We want the biaxial strain in the (0001) plane that brings the density of NbReMo2S8 (P-6m2) to 5.76 g/cm³, give or take 0.02 g/cm³. Calculations with PBE+D3(BJ), run in VASP, are used to find it. We can run at -1.6, -0.8, 0, +0.8 and +1.6 % and at no other settings.

We begin at 0 %, which gives 5.73 g/cm³. -1.6 % was chosen next because stretching a crystal usually lowers its density and the last value was too low. It comes out at 5.89 g/cm³. Between -1.6 % and 0 % the value passes the target, so -0.8 % is tried next. Result: 5.81 g/cm³. Search ends without a match. The target of 5.76 g/cm³ falls between the results for -0.8 % and 0 %, adjacent settings, and both miss by more than the tolerance. Best available: 0 %, giving 5.73 g/cm³. Linear interpolation puts the target at roughly -0.30 %.

All runs so far, in the order they were made:

<table>
<tr><th>strain (%)</th><th>density (g/cm³)</th></tr>
<tr><td>0</td><td>5.73</td></tr>
<tr><td>-1.6</td><td>5.89</td></tr>
<tr><td>-0.8</td><td>5.81</td></tr>
</table>